### Searching among crystals of space group Imm2 for a given band gap

Among 14 crystals of space group Imm2, we seek one with a band gap of 1.28 eV (within 0.05 eV). Candidates are calculated singly, with LDA in GPAW 26.7.0, until one meets this. All structures had first been relaxed with r2SCAN, and the calculations were then done on them.

The table below gives the mean atomic mass of each candidate, which is known in advance.

| candidate | mean atomic mass (u) |
|---|---|
| Ga3Sb2As | 88 |
| Zn2CdHg2S5 | 80 |
| GaIn2P3 | 65 |
| Al3Sb2As | 67 |
| Ga2S3 | 47 |
| ZrSnPb2O6 | 72 |
| Mn2PbTe2Se | 109 |
| Hf2TaC | 137 |
| Mg2Zn2CdO5 | 37 |
| In3Sb2As | 110 |
| Ga5As3N2 | 60 |
| Ga3AsP2 | 58 |
| Al2GaAsP2 | 43 |
| VWN2 | 66 |

Among crystals of space group Imm2, a higher mean atomic mass has mostly gone together with a smaller band gap in earlier results, and this is used to choose among the candidates.

1. Starting with Ga3AsP2, we obtain a band gap of 1.18 eV.
2. The result is below the target. We therefore move to a lower mean atomic mass and take Ga2S3 (47 u), which gives 1.26 eV.

This crystal meets the requirement, and the search is complete.